### Finding the biaxial strain in the (001) plane that gives Ga4SbAs3 (Cm) a chosen density

For Ga4SbAs3 (Cm) I look for the biaxial strain in the (001) plane at which the density comes to 5.10 g/cm³, within 0.01 g/cm³, using PET-OMat-S calculations in UPET. My calculations are limited to the following settings: 0, +0.5, +1 and +1.5 %.

At 0 % I obtain 5.13 g/cm³. The current result is too high. I use the fact that stretching a crystal usually lowers its density, so +1 % is the natural next step. It gives 5.06 g/cm³.

A straight line through the last two runs reaches the target at about +0.43 %. The nearest setting available is +0.5 %, which gives 5.09 g/cm³. That meets the target 5.10 g/cm³ within the tolerance, and I stop.